Goal: find the share of Pb replaced by Sn at which PbS (rock salt) has a longitudinal speed of sound of 4.111 km/s, give or take 0.040 km/s. Method: LDA in CP2K. The runs are limited to the following settings: 0, 25, 50, 75 and 100 %.

At 25 % the result is 3.921 km/s. Below target. To see which way to go, the next run is at 0 %, with 3.762 km/s. A straight line through the last two runs reaches the target at about 55 %. The nearest available setting is 50 %, which gives 4.103 km/s. That meets the target of 4.111 km/s within the tolerance. The search is finished.